## Setting the lattice parameter a of Sc4S3O3 (P2/m): a search over pressure

Target: a lattice parameter a of 6.2292 Å for Sc4S3O3 (P2/m), within 0.0200 Å. Variable: pressure. Method: r2SCAN+D3(BJ) in the unnamed plane-wave code. Runs are available only at 0, 4, 8, 12 and 16 GPa.

Run 1 at 12 GPa yields 5.9664 Å.

Current result: too low. Because pressure usually shortens the lattice parameters, the search moves to 4 GPa. Result: 6.1676 Å.

The last two runs, joined by a straight line, put the target near 1.6 GPa. The run at 0 GPa, the closest setting available, gives 6.2850 Å.

The search ends without a match. Settings 0 GPa and 4 GPa are adjacent and bracket the target of 6.2292 Å. Neither result is within tolerance. Closest: 0 GPa, with 6.2850 Å. A straight line between them gives about 1.9 GPa.